CsI (CsCl type): melting point as a function of pressure

The question addressed was at what pressure the melting point of CsI (CsCl type) would be 1521.3 K, with a tolerance of 90.0 K. It was answered by a series of r2SCAN calculations in VASP. Melting was simulated with a machine-learned potential, and the result corrected to r2SCAN. Only the settings 0, 2, 4 and 8 GPa were accessible to the calculations.

The initial setting was 8 GPa, for which 2513.1 K was obtained.

Because the opening run sat at an extreme of the range and its result exceeded the target, the search continued from the one side left open. Setting 2 GPa was tried next and yielded 1556.9 K.

As this was within the tolerance, the search stopped at that point.